CoSi (CsCl type): finding the thickness of a film with (110) faces that gives the wanted net spin moment per atom

We want the net spin moment per atom of CoSi (CsCl type) to be 0.252 μB, give or take 0.007 μB. The setting we change is the thickness of a film with (110) faces. Each run is a PBE calculation in the unnamed plane-wave code. The calculations can be done at 5.9, 9.8, 13.8 and 17.7 Å. No other settings are available.

First run: at 17.7 Å, we get 0.272 μB. The first run sat at one end of the settings, and the value was too high. There is nowhere to go but the other way. So the next run uses 13.8 Å, which gives 0.254 μB. Good, that is within the tolerance. No more runs are needed.